Choosing among arsenic-doped crystals by their changes in volume per atom

Among 14 arsenic-doped crystals, we look for one with a change in volume per atom within 0.1 % of 0.7 %. Calculations with PET-OMat-S+D3(BJ) in UPET 0.3.1 are run for one candidate at a time. The table below lists the distance to the site's neighbours of every candidate, taken from earlier calculations.

\begin{tabular}{lrrr}
\hline
candidate & crystal structure & defect & mean distance to neighbours (Å) \\
\hline
CdS & wurtzite & As-doped, cell of 36 atoms & 2.549 \\
In4TeSeS2 & P3m1 & As-doped, −1.5\% biaxial strain in the (0001) plane, cell of 32 atoms & 2.593 \\
W3MoSe4S4 & P3m1 & As-doped, cell of 36 atoms & 2.566 \\
W3MoS8 & Pmm2 & As-doped, cell of 24 atoms & 2.564 \\
Li2O & Pnma & As-doped, cell of 48 atoms & 2.321 \\
WSeS & C2/m & As-doped, cell of 24 atoms & 2.563 \\
GaSe & R3m & As-doped, cell of 28 atoms & 2.433 \\
Se & P3\_121 & As-doped, +3\% biaxial strain in the (0001) plane, cell of 27 atoms & 2.476 \\
ZnSe2 & Pa-3 & As-doped, cell of 24 atoms & 2.503 \\
Ga2TeSe & P6\_3mc & As-doped, cell of 32 atoms & 2.469 \\
GaInSb2 & P1 & As-doped, cell of 36 atoms & 2.592 \\
Bi2Sb2Te3Se3 & R3m & As-doped, cell of 40 atoms & 2.760 \\
Te & P3\_221 & As-doped, +1\% biaxial strain in the (0001) plane, cell of 27 atoms & 2.771 \\
InSbTe2Se & R3m & As-doped, cell of 35 atoms & 2.925 \\
\hline
\end{tabular}

The choice is guided by earlier results for arsenic-doped crystals, in which a larger distance to the site's neighbours mostly comes with a smaller change in volume per atom.

The search starts with As-doped W3MoS8, which gives 0.3 %.

This is too low, so the next candidate should have a smaller distance to the site's neighbours: As-doped CdS, with 2.549 Å. It gives 0.9 %.

To bring the value down, we pick a crystal whose distance to the site's neighbours is larger: As-doped WSeS, at 2.563 Å. The result is 0.5 %.

To summarize the outcome: the wanted crystal should have a distance to the site's neighbours between 2.549 Å and 2.563 Å, judging by the results and by the rule used throughout. None of the untried candidates lies there, so the search stops without a match. For reference, the closest value is 0.5 %, found for As-doped WSeS.